# Matching a wanted Debye temperature within a set of crystals that contain indium

Using PBEsol in VASP 6.6.1, we calculate the Debye temperature of 9 crystals that contain indium one by one until a value of 243.87 K, within 9.00 K, turns up.

The mean atomic mass of each candidate is already known and listed below:

| candidate | structure | mean atomic mass (u) |
|---|---|---|
| AlIn5As3P3 | P3m1 | 77 |
| InAgHg2Te4 | I-42m | 142 |
| ZnIn2S4 | I-4 | 60 |
| InNi2Cu | P4/mmm | 74 |
| ScAl2InN4 | P4mm | 34 |
| InAs | wurtzite | 95 |
| Al2In2BiAs3 | Amm2 | 90 |
| YGa2InN4 | P2/m | 50 |
| InSe | rock salt | 97 |

We choose candidates with one rule in mind: in earlier results for crystals that contain indium, those with a higher mean atomic mass mostly had a lower Debye temperature.

The first candidate is InNi2Cu, with a Debye temperature of 386.25 K.

The last value is too high. A higher mean atomic mass points to InSe, at 97 u, which gives 175.74 K.

Drawing a straight line through the two latest results gives a mean atomic mass of about 90 u. We take Al2In2BiAs3, at 90 u the closest of those left, and get 246.09 K.

The result is close enough to 243.87 K, so we have found the crystal we were after.